For WMoO6 (Pmm2), we look for the pressure that brings the minimum direct gap to 0.53 eV, within 0.01 eV. Each setting is calculated with PBE, using VASP. The available settings are 0, 5, 10 and 20 GPa. Runs at other values are not possible.

At 0 GPa the result is 0.71 eV. First run: extreme setting, value too high. Only the settings on one side remain, so 10 GPa comes next. Result: 0.57 eV.

Not far enough yet. The next setting, 20 GPa, lies further in the same direction and gives 0.53 eV. This is within the tolerance, so the search stops here.